Screening lead-doped crystals for a specified change in volume per atom

To find a crystal with a change in volume per atom of 1.105 %, within 0.200 %, among 14 lead-doped crystals, the candidates are calculated successively with PBE in VASP.

The distance to the site's neighbours of each candidate is known from earlier calculations and is listed below.

```
candidate   crystal structure                      defect  mean distance to neighbours (Å)
MnPtSb           half-Heusler  Pb-doped, cell of 24 atoms                            2.776
GaCd2CuSe4              I-42m  Pb-doped, cell of 32 atoms                            2.820
Sr2HfTiO6                I4/m  Pb-doped, cell of 30 atoms                            2.873
Na3Sb                P6_3/mmc  Pb-doped, cell of 24 atoms                            3.469
ScGaN2                   R-3m  Pb-doped, cell of 28 atoms                            2.375
Al6CoAg3                 P3m1  Pb-doped, cell of 30 atoms                            2.611
K2NaInP2                 C2/c  Pb-doped, cell of 24 atoms                            2.804
In6SbP5                    Pm  Pb-doped, cell of 24 atoms                            2.735
AlGaIn3N5                 R3m  Pb-doped, cell of 40 atoms                            2.269
Sc3Al2InN6               P3m1  Pb-doped, cell of 36 atoms                            2.317
In2Ge2O7                Fd-3m  Pb-doped, cell of 44 atoms                            2.291
Al2O3                    R-3c  Pb-doped, cell of 40 atoms                            2.262
GaN               zinc blende  Pb-doped, cell of 54 atoms                            2.212
CuSbS2                   Pnma  Pb-doped, cell of 32 atoms                            2.782
```

For lead-doped crystals, earlier results suggest that a larger distance to the site's neighbours usually accompanies a smaller change in volume per atom, and the candidates are chosen with this in mind.

The search begins with Pb-doped In2Ge2O7, whose change in volume per atom is calculated to be 1.456 %. The result lies above the target. A candidate with a larger distance to the site's neighbours is therefore selected, namely Pb-doped ScGaN2, at 2.375 Å, and its calculation yields 4.969 %. Contrary to the rule of thumb, the calculation for Pb-doped ScGaN2 moves the result away from the target, so factors other than the distance to the site's neighbours must play a part. The search continues. Since the value exceeds the target, the next candidate should have a larger distance to the site's neighbours. The choice falls on Pb-doped Na3Sb (3.469 Å), which gives 1.027 %. With this value, the crystal meets the target of 1.105 % and the search is complete after three runs.